Task: determine the pressure for which the lattice parameter b of Zr2Pb2N3F3 (Pmmm) equals 4.1849 Å to within 0.0080 Å, using PET-OMat-S calculations in UPET 0.3.1. We may carry out runs at 0, 5, 10 and 15 GPa and at no intermediate or additional settings.

The first run, at 5 GPa, gives 4.2003 Å.

The current result is too high. Given that pressure usually shortens the lattice parameters, 10 GPa is the sensible next choice, and it yields 4.1593 Å. So no available setting reaches 4.1849 Å within the tolerance: 5 GPa and 10 GPa are neighbours whose results lie on either side of it. We settle on 5 GPa, the closer of the two, with 4.2003 Å. By linear interpolation the target corresponds to about 6.9 GPa.